This section describes a search among 14 crystals of three elements for a formation energy of −0.600 eV/atom (tolerance 0.070 eV/atom). Candidates were calculated sequentially with PBE+rVV10L in VASP 6.6.1. For reference, the values of mean nearest-neighbour distance obtained in earlier calculations are summarised below for all candidates.

| candidate | mean nearest-neighbour distance (Å) |
|---|---|
| Mo2Te3Se (P3m1) | 2.6721 |
| Co6NiPt (P4/mmm) | 2.4861 |
| CoIrSi2 (Pmn2_1) | 2.3285 |
| MnZnNi2 (Pmmm) | 2.5083 |
| Mn2FeNi (P4/mmm) | 2.4628 |
| VWSi (half-Heusler) | 2.5511 |
| SiCO4 (F-43m) | 1.4104 |
| IrTeO (P3m1) | 2.3634 |
| CuSbF4 (Cmmm) | 2.1493 |
| TaNbN2 (P-6m2) | 2.2099 |
| ZrNbC2 (P4/mmm) | 2.2909 |
| PtSnSe4 (P3m1) | 2.6327 |
| Zn2AsBr (R3m) | 2.4596 |
| Si3Ge4Sn (P-43m) | 2.4701 |

Earlier results for crystals of three elements show that those with a larger mean nearest-neighbour distance mostly have a higher formation energy, and this trend was used to guide the choice of candidates.

The first calculation, for MnZnNi2, yields a formation energy of −0.158 eV/atom. This is too high, so a crystal with a smaller mean nearest-neighbour distance was chosen next: CoIrSi2, with a mean nearest-neighbour distance of 2.3285 Å. It gives −0.605 eV/atom. Its value matches the target of −0.600 eV/atom within the tolerance, so this is the crystal being looked for.